Target: a density of 8.34 g/cm³ for FeCo (Cmmm), with a tolerance of 0.02 g/cm³. The setting to vary is the biaxial strain in the (001) plane, and the calculations use PBE in VASP 6.6.1. Only the settings -3, -2, -1 and 0 % are available, so the search is limited to these values.

Run one is at -1 %. It gives 8.45 g/cm³. The value so far is too high. Since stretching a crystal usually lowers its density, we move to 0 %, which gives 8.34 g/cm³. The value lies within the tolerance of the target, so no further runs are needed.